Among 11 crystals of space group P2_1/m, one with an effective electron mass of 0.48 mₑ (tolerance 0.05 mₑ) is sought. Each candidate is calculated in turn at the PBE level in GPAW.

Values of band gap for each candidate, from earlier calculations, are listed below.

```
candidate  band gap (eV)
ZrGeO4             3.659
LaLuO3             3.954
CaMgH4             2.367
Ga6Se7             0.656
GeSn2N4            0.369
TlGeI3             1.937
CsAsH2O4           3.840
SiGe               0.528
BaTeCNCl           2.705
ZrHfO4             4.257
RbGeI3             2.338
```

The selection uses a trend from earlier results for crystals of space group P2_1/m: where the band gap is larger, the effective electron mass is mostly larger. First run: CaMgH4, with an effective electron mass of 0.79 mₑ. The result exceeds the target. The next candidate has a smaller band gap: TlGeI3 (1.937 eV), which gives 0.37 mₑ. Fitting a straight line to the last two points, the target corresponds to a band gap near 2.050 eV. RbGeI3, at 2.338 eV, is the nearest candidate left and yields 0.60 mₑ. The search ends without a match. Based on the results so far and the selection rule, the wanted crystal should have a band gap between 1.937 eV and 2.338 eV, but none of the remaining candidates falls in that range. The closest result was that of TlGeI3, at 0.37 mₑ.